Volume per atom of PbI2 (CdI2 type) as a function of biaxial strain in the (0001) plane

We want the biaxial strain in the (0001) plane at which PbI2 (CdI2 type) has a volume per atom of 41.076 Å³, with a tolerance of 0.100 Å³. Each run is a rev-vdW-DF2 calculation in VASP 6.6.1. For this question, the set of allowed settings is fixed: -3, -1.5, 0, +1.5 and +3 %.

We start at 0 %. The result is 42.350 Å³. At this point the result is too high. It is known that stretching a crystal usually gives it more volume. Applying this, the next setting is -1.5 %, and the run gives 41.724 Å³. The linear estimate from the last two runs is about -3.1 %. At -3 %, the nearest available setting, the result is 41.038 Å³. This result is within the tolerance, and the search ends after three runs.